Calculations with r2SCAN+SOC in the unnamed code, one candidate at a time, are used to find which of 14 crystals that contain niobium has a mean nearest-neighbour distance of 2.410 Å, within 0.020 Å.

The mean atomic mass is already known for every candidate, as listed below.

```
candidate	mean atomic mass (u)
NbRh3 (Cu3Au type)	100.41
Nb4CN3 (Fmm2)	53.21
BaNaNb2O6 (P4/mmm)	44.21
TiNb2Ru3 (P4/mmm)	89.48
Nb2InC (P6_3/mmc)	78.16
TiNb2Si6 (C222)	44.69
NbRuSb (half-Heusler)	105.25
NbAl6W (P4/mmm)	54.83
Ti7NbC4 (R3m)	39.67
TiNbC (P3m1)	50.93
NbWC (P4/nmm)	96.25
Li2NbBiO6 (P4/m)	41.18
Nb3Au (Pm-3n)	118.92
Ti2Nb4C3 (P-3m1)	55.93
```

We can be guided by a trend seen before in crystals that contain niobium: those with a higher mean atomic mass mostly have a larger mean nearest-neighbour distance.

The first candidate is NbRuSb, and its mean nearest-neighbour distance comes out as 2.668 Å.

We are above the target, so we move to Nb2InC, with a lower mean atomic mass of 78.16 u. Its result is 2.401 Å.

This is the crystal we were looking for, so the search ends after two runs.